Using BLYP in SIESTA 5.4.2, we look for the shear strain between [11-20] and [1-100] at which SiC (R3m) reaches a band gap of 2.056 eV, allowing a deviation of 0.010 eV. The geometries entering these calculations come from an earlier relaxation with r2SCAN. We cannot choose the setting freely, because runs are possible only at 0, +0.75, +1.5 and +2.25 %.

The search begins at 0 %, where the value is 2.263 eV. Since the first run, made at the end of the range, gave a value that was too high, every setting that could lower it lies on the same side. We take +0.75 % next and find 2.198 eV.

From a straight line through the two latest points, the target should lie near +2.39 %. The closest setting available, +2.25 %, yields 2.062 eV. This result is close enough to the target of 2.056 eV, and the search stops after three runs.